The effective electron mass of crystals of space group P1 and selection of a candidate with the target value

The aim was to find which of 13 crystals of space group P1 has an effective electron mass of 0.42 mₑ to within 0.05 mₑ. Candidates were calculated one after another with Quantum ESPRESSO at the PBEsol level.

For each candidate, the band gap obtained in earlier calculations is summarized in the table below.

| candidate | band gap (eV) |
|---|---|
| Zr3HfO8 | 3.6 |
| Ba3GeSnB6O16 | 3.4 |
| Al3Ga4As7 | 1.0 |
| Mg3ZnCd2O6 | 1.3 |
| HfSiCO6 | 4.7 |
| Si3GeAs4O2 | 0.7 |
| ZrHf2Si3O12 | 4.7 |
| ZrHfSiO6 | 4.7 |
| AlGa6InO12 | 2.1 |
| SiGe3As4O2 | 0.5 |
| Ge3Se4O2 | 1.3 |
| NaLi7HfO6 | 4.8 |
| SiGeSn2O8 | 2.2 |

The choice of the next candidate was based on earlier results for crystals of space group P1, according to which a larger band gap is mostly accompanied by a larger effective electron mass. The search was started with HfSiCO6, giving 1.86 mₑ. The value being above the target, the next candidate was Si3GeAs4O2, which has a smaller band gap (0.7 eV). It gave 0.33 mₑ. According to a linear estimate, the target corresponded to a band gap of about 0.9 eV. The next candidate was Al3Ga4As7 (1.0 eV), which gave 0.06 mₑ. Contrary to expectation, the value obtained for Al3Ga4As7 lies further from the target, showing that the band gap alone does not govern the outcome. The search was continued. A crystal with a larger band gap was required, since the result was too low. For SiGeSn2O8, with 2.2 eV, the calculation yielded 0.43 mₑ. Since this result lies within the tolerance, the search was concluded with this crystal.